We want to find the strain along [0001] under uniaxial stress at which ZnBeS2 (R3m) has a minimum direct gap of 4.394 eV, to within 0.008 eV. The calculations use HSE06@PBE in GPAW. The geometries come from an earlier relaxation with PBEsol. Keep in mind that the runs are limited to 0, +0.5, +1 and +1.5 %.

The first run, at 0 %, gives 4.548 eV. We started at the edge of the range and landed too high. From here the search can only go one way, so we try +1 %. This gives 4.449 eV.

From a linear estimate, the target should lie near +1.56 %. The closest setting available is +1.5 %, giving 4.394 eV. This lands close enough to 4.394 eV, and we stop.